Task: find which of 12 crystals that contain phosphorus has a maximum zone-centre phonon frequency without LO shift of 621 cm⁻¹, within 30 cm⁻¹. The maximum zone-centre phonon frequency without LO shift is calculated for one candidate at a time, with PET-OMat-S in UPET.

The candidates and their volume per atom, as found in earlier calculations, are as follows.

| candidate | structure | volume per atom (Å³) |
|---|---|---|
| Al3In2AsP4 | Imm2 | 23.37 |
| Na3PO4 | I-42m | 14.04 |
| GaB4PN4 | R3m | 8.13 |
| Al3PN2 | Imm2 | 13.33 |
| HfMoP2 | Imm2 | 16.15 |
| BSbP2 | P3m1 | 19.01 |
| In5Sb2AsP2 | Cm | 30.86 |
| GaSbAsP | Pmm2 | 27.10 |
| YAlAsP | Pmm2 | 27.08 |
| BaPd2P2 | P4/mmm | 21.31 |
| InBPN | P3m1 | 14.12 |
| In4As3P | P3m1 | 28.85 |

Earlier results for crystals that contain phosphorus show that a larger volume per atom mostly goes with a lower maximum zone-centre phonon frequency without LO shift. This guides the choice.

The first run is on In5Sb2AsP2. It gives 294 cm⁻¹.

Below target. Next candidate: Al3In2AsP4, whose volume per atom is smaller at 23.37 Å³. Result: 424 cm⁻¹.

The last two results, on a straight line, point to a volume per atom of about 12.02 Å³. Al3PN2 (13.33 Å³) is nearest and gives 639 cm⁻¹.

This is the crystal that was looked for. The search ends after three runs.